Using r2SCANh in VASP 6.6.1, I searched for the pressure at which AlGaIn2P4 (R3m) has a minimum direct gap of 1.887 eV, with a tolerance of 0.009 eV. All structures had first been relaxed with r2SCAN, and these relaxed structures were then used for the calculations. In practice, runs were possible at the following settings and no others: 0, 1, 2 and 3 GPa.

At 0 GPa, the first calculation gives 1.772 eV. The first run used the setting at one end of the available range, and the value it gave was too low. This meant that only the settings on one side of it were left to try, so the next run used 2 GPa, which gave 1.871 eV. The change was in the right direction but too small, so a run was made further along at 3 GPa, giving 1.914 eV. No setting gave a result within the tolerance. The target of 1.887 eV lies between the results for 2 GPa and 3 GPa, which are neighbouring settings, but neither is close enough. The nearer of the two is 2 GPa, with 1.871 eV, and a straight line between the two results reaches the target at about 2.4 GPa.